# Tuning the volume per atom of TaNb2C3 (Immm) by biaxial strain in the (001) plane

At which biaxial strain in the (001) plane does the volume per atom of TaNb2C3 (Immm) reach 10.69 Å³, within 0.03 Å³? I answer this question with calculations using LDA in the unnamed plane-wave code. The available data are limited to the settings -2, -1, 0, +1 and +2 %.

I started the search at 0 %, where the value comes out as 10.82 Å³.

The value so far is too high. Since stretching a crystal usually gives it more volume, I move to -1 %, which gives 10.67 Å³. With this result inside the tolerance, no further runs are needed. The search took two runs.